The target is a band gap of 1.057 eV, within 0.200 eV. There are 15 crystals of space group I4_1md to choose from. Candidates are calculated one by one, using HSE06@PBE in GPAW. The geometries were not relaxed in this step. They had been relaxed with r2SCAN before. The table below shows the known mean atomic mass of each candidate.

<table>
<tr><th>candidate</th><th>mean atomic mass (u)</th></tr>
<tr><td>LuAgSeS</td><td>98</td></tr>
<tr><td>NbRhO4</td><td>43</td></tr>
<tr><td>HfSiO4</td><td>45</td></tr>
<tr><td>TaN</td><td>97</td></tr>
<tr><td>SnSiO4</td><td>35</td></tr>
<tr><td>NbN</td><td>53</td></tr>
<tr><td>TaAlO4</td><td>45</td></tr>
<tr><td>SiGeO4</td><td>27</td></tr>
<tr><td>HfSnO4</td><td>60</td></tr>
<tr><td>NaLuSeS</td><td>77</td></tr>
<tr><td>Ga2TeS2</td><td>66</td></tr>
<tr><td>TaRhO4</td><td>58</td></tr>
<tr><td>In2TeS2</td><td>84</td></tr>
<tr><td>MgZnF4</td><td>28</td></tr>
<tr><td>Al2TeS2</td><td>49</td></tr>
</table>

For crystals of space group I4_1md, earlier results link two properties. When the mean atomic mass is higher, the band gap is mostly smaller. The search follows this trend. The search begins with Ga2TeS2. The band gap is 2.962 eV. The result is above the target. A crystal with a higher mean atomic mass is needed. TaN has a mean atomic mass of 97 u, and it gives 0.997 eV. This is the crystal we were looking for.